Among 11 crystals that contain manganese, which has a Young's modulus of 126.8 GPa? We accept a deviation of 7.0 GPa. The Young's modulus comes from PET-OMat-S calculations in UPET 0.3.1, one candidate at a time.

Each candidate's volume per atom, taken from earlier calculations:

```
candidate,volume per atom (Å³)
CaLi3MnAs3 (R-3),19.77
Li2MnCoP2 (P-4m2),13.43
Mn2CuIr (Pmmm),12.84
Mn4RhIr3Si4 (Pm),13.96
MnFeCo2Ni4 (C2/m),11.11
MnFeCo9Pt (P3m1),11.55
Mn3Ga2Fe3 (C2/m),12.20
Mn2CoNiSi2 (P-6m2),11.38
MnZnBe4 (F-43m),9.57
MnHgS2 (P-4m2),24.34
MnAlInCo (Imma),14.41
```

A guide for crystals that contain manganese: when the volume per atom is larger, the Young's modulus is mostly lower. Earlier results show this. The first calculation, for Mn4RhIr3Si4, gives a Young's modulus of 180.0 GPa. The result exceeds the target, so a larger volume per atom is needed. MnAlInCo has 14.41 Å³ and gives 122.8 GPa. That matches the target of 126.8 GPa. The search ends here.